One of 9 crystals of space group C2/m with a net spin moment per atom of 1.03 μB, within a tolerance of 0.04 μB, is sought. The candidates are calculated in turn with r2SCAN, using the unnamed plane-wave code. All calculations were performed on structures that had been relaxed with PBE beforehand. For each candidate, the density of states at the Fermi level has already been calculated. The values are given below.

| candidate | DOS at the Fermi level (states/eV per atom) |
|---|---|
| Fe4Ni | 0.910 |
| Mn5Al2Ga3 | 0.473 |
| Cr2NiTe4 | 0.464 |
| Al2Ga3Fe5 | 0.573 |
| Ni5Pt | 0.829 |
| Mn3CoTe4 | 0.537 |
| Mn3NiTe4 | 0.239 |
| Cd4Co3 | 0.373 |
| Mn3CrTe4 | 0.326 |

For crystals of space group C2/m, a higher density of states at the Fermi level has mostly been found to go with a larger net spin moment per atom in earlier results, and the choice of the next candidate is guided accordingly.

1. The calculation is first performed for Cd4Co3, yielding a net spin moment per atom of 0.69 μB.
2. To raise the result, a crystal with a higher density of states at the Fermi level is required, and Mn5Al2Ga3, with 0.473 states/eV per atom, is selected. It gives 1.37 μB.
3. A linear estimate from the last two results puts the target at a density of states at the Fermi level of about 0.423 states/eV per atom. The closest remaining candidate is Cr2NiTe4 (0.464 states/eV per atom), for which 1.02 μB is obtained.

Since this value lies within the tolerance, the crystal is identified as the one that was sought, three runs having been made in all.